The 12 candidates are crystals that contain magnesium, and the aim is a minimum direct gap of 2.684 eV within 0.100 eV. Calculations use PBEsol in VASP 6.6.1, one candidate per run. The candidates and their mean nearest-neighbour distance, taken from earlier calculations:

| candidate | mean nearest-neighbour distance (Å) |
|---|---|
| MgSn3O4 (Pm) | 2.0420 |
| MgIn2GeO6 (R3) | 1.9722 |
| Mg4TeSeS2 (Cmmm) | 2.6925 |
| Mg2Hg2Te3S (Pmm2) | 2.6417 |
| Mg4TeSe2S (P3m1) | 2.5608 |
| MgTiO3 (P4mm) | 1.8766 |
| MgZrAl2O6 (Imm2) | 1.9091 |
| Mg3ZnSi4N8 (P1) | 1.8238 |
| Mg2SiGeO6 (R3) | 1.8533 |
| Mg3Zn2Se2S3 (R3m) | 2.3955 |
| Mg4SiSnO8 (C2/m) | 1.8996 |
| MgCdTe2 (R3m) | 2.7943 |

Earlier results for crystals that contain magnesium show that those with a larger mean nearest-neighbour distance mostly have a smaller minimum direct gap. This was used to guide the choice. First candidate: MgIn2GeO6. Result: 2.049 eV. Below target, so the next candidate has a smaller mean nearest-neighbour distance: Mg3ZnSi4N8 at 1.8238 Å, giving 4.165 eV. A linear estimate from the last two results places the target near a mean nearest-neighbour distance of 1.9277 Å. The closest remaining candidate, MgZrAl2O6 at 1.9091 Å, gives 3.578 eV. Between 1.9091 Å and 1.9722 Å is where the mean nearest-neighbour distance of the wanted crystal is expected to lie, according to the results obtained and the rule followed. No untried candidate is found there, so the search is ended without a match. Of the crystals computed, MgIn2GeO6 came closest, at 2.049 eV. In total, three runs were made.